## Finding the strain along [001] under uniaxial stress that gives Ba2ZrTiO6 (P4/mmm) a chosen mean nearest-neighbour distance

Using r2SCAN in VASP 6.6.1, we vary the strain along [001] under uniaxial stress for Ba2ZrTiO6 (P4/mmm) until its mean nearest-neighbour distance comes to 2.191 Å, within 0.001 Å. Keep in mind that runs can be done only at 0, +1, +2 and +3 %.

Starting at 0 %, we get 2.182 Å. The value so far is too low. Since stretching a crystal usually moves its atoms apart, the next run uses +2 %, which gives 2.191 Å. This is within the tolerance, so the search ends here.